## Finding the biaxial strain in the (010) plane that gives In2Co3Pd3Bi2 (Pmm2) a chosen mean nearest-neighbour distance

For In2Co3Pd3Bi2 (Pmm2), a mean nearest-neighbour distance of 2.556 Å is targeted, with a tolerance of 0.001 Å. The biaxial strain in the (010) plane is varied, and each setting is calculated with PET-OMat-S in UPET. The available runs cover the settings -1, 0, +1 and +2 %. No other setting can be run.

The initial setting is +1 %. It gives 2.564 Å. The value obtained so far was too high. It is known that stretching a crystal usually moves its atoms apart. The next run therefore used 0 %, on the side this points to. It gave 2.559 Å. Following a straight line through the two latest results, the target should lie near -0.6 %. The run is made at -1 % and yields 2.556 Å. With this result, the target of 2.556 Å is met within the tolerance. The search is complete.